The question is which share of Se replaced by Te brings the lattice parameter c of Pb2SeS (R-3m) to 14.655 Å, within 0.020 Å. Calculations with r2SCAN in VASP answer it. Runs are possible only at 0, 25, 50, 75 and 100 %.

The first run, at 0 %, gives 14.248 Å. The first setting lay at the edge of the range. The resulting value was too low. The search could only continue in one direction. It continued with 50 %. The value there is 14.461 Å. The linear estimate from the last two runs is about 96 %. The closest setting on offer is 100 %. The result is 14.643 Å. This is within the tolerance. The search ends.